# Strain along [010] under uniaxial stress required for a target mean nearest-neighbour distance in MgZn3S4 (Pm)

Calculations with PET-OMat-S in UPET are used to find the strain along [010] under uniaxial stress at which MgZn3S4 (Pm) has a mean nearest-neighbour distance of 2.3654 Å, within 0.0007 Å. The available settings are limited to -2.4, -1.2, 0, +1.2 and +2.4 %.

The initial calculation is performed at 0 % and yields 2.3674 Å.

The value obtained so far is too high. Since stretching a crystal usually moves its atoms apart, -2.4 % was run next, and 2.3600 Å was obtained.

From a straight line through the two most recent results, the target is expected near -0.6 %. At -1.2 %, the closest available setting, 2.3639 Å is obtained.

No setting gives a result within the tolerance. The target of 2.3654 Å lies between the results for the neighbouring settings -1.2 % and 0 %, but neither is close enough. The closest is -1.2 %, with 2.3639 Å. A straight line between the two results reaches 2.3654 Å at about -0.7 %.